Among 16 crystals that contain arsenic, we looked for one with a band gap of 0.40 eV, within 0.08 eV. The band gap was calculated with HSE06 in the unnamed code, candidate by candidate. We did not relax the structures here. That had been done earlier with r2SCAN. The table below lists the known mean atomic mass of each candidate.

```
candidate             mean atomic mass (u)
Al7As6P (R3m)                         47.8
LaAl2AsO6 (R32)                       36.4
FeAsSe (P2_1/c)                       69.9
Al6SbAs3P2 (P3m1)                     47.5
B4As3P (Cm)                           37.4
ZnGeAsP (I2_12_12_1)                  61.0
Ga6As5P (Cm)                          68.7
Al7Sb2As2P3 (R3m)                     48.2
Zn2GeSnAs4 (I-4)                      77.7
MoAs2 (C2/m)                          81.9
Ga3B2As5 (R3m)                        60.5
InAs (zinc blende)                    94.9
BaRu2As2 (I4/mmm)                     97.9
CuGeAsSe (R3m)                        72.5
In3SbAsP (P3m1)                       95.4
In4SbAs2P (R3m)                       95.2
```

We relied on a trend seen in crystals that contain arsenic. Where the mean atomic mass was higher, the band gap was mostly smaller. The next candidate was picked on that basis.

First came Ga3B2As5. Its band gap was 0.78 eV. That was too high. So a crystal with a higher mean atomic mass came next: FeAsSe, with 69.9 u. It gave 1.11 eV. The result for FeAsSe moved away from the target. This went against the rule of thumb. So mean atomic mass was not all that counted. The search went on. Since the result exceeds the target, we turn to a higher mean atomic mass and take InAs, with 94.9 u, which gives 0.41 eV. That result lay within the tolerance. This was the crystal looked for, found after three runs.